# Looking through crystals of space group Imm2 to match a required volume per atom

The question was which of 15 crystals of space group Imm2 would reach a volume per atom of 30.28 Å³, to within 0.70 Å³. To answer it, the volume per atom was calculated for one candidate after another with PBE, using VASP.

The table below gives the mean atomic mass of every candidate, which was known before the search.

| candidate | mean atomic mass (u) |
|---|---|
| Na2LiN3O6 | 15.9 |
| Sr2PtS2O2 | 66.6 |
| SiSn8C | 99.0 |
| ZrTi2SnO8 | 36.1 |
| ErTiFe8Co3 | 64.5 |
| TaCrP2 | 73.7 |
| Al2GaNi2Pb5 | 127.7 |
| SiGe2Sn3 | 88.2 |
| Zr3Ge3N8 | 43.1 |
| VW3Si4Ge4 | 83.8 |
| TbFe11W | 73.6 |
| Al3In2Sb4As | 87.3 |
| Nb3AsP2 | 69.3 |
| Al2Ga3Sb5 | 87.2 |
| Sr2TaS2O2 | 64.6 |

The choice was guided by earlier results for crystals of space group Imm2, in which a higher mean atomic mass was mostly found together with a larger volume per atom. The search began with Sr2PtS2O2. Its volume per atom came out as 19.20 Å³. Because the result was too low, the search turned to a higher mean atomic mass. SiGe2Sn3, with a mean atomic mass of 88.2 u, gave 29.42 Å³. To bring the value up, a candidate with a higher mean atomic mass was needed. The choice was SiSn8C, at 99.0 u, and its result was 30.27 Å³. This crystal was therefore the one sought, found after three runs.